Using the unnamed code with PBEsol, we vary the share of Al replaced by Ga for Y3Al3In2N8 (Cm) until its density comes to 6.9 g/cm³, within 0.1 g/cm³. Runs are possible only at 0, 33.3, 66.7 and 100 %, so the answer is limited to these settings.

Starting from 0 %, the calculation returns 6.1 g/cm³. Run one was made at the edge of the available settings. Its value was too low, which leaves settings on one side only. Setting 33.3 % comes next and gives 6.4 g/cm³. The straight line through the last two results meets the target at roughly 89 %. Running at the nearest setting, 100 %, gives 7.0 g/cm³. With this, the target is met and the search is complete.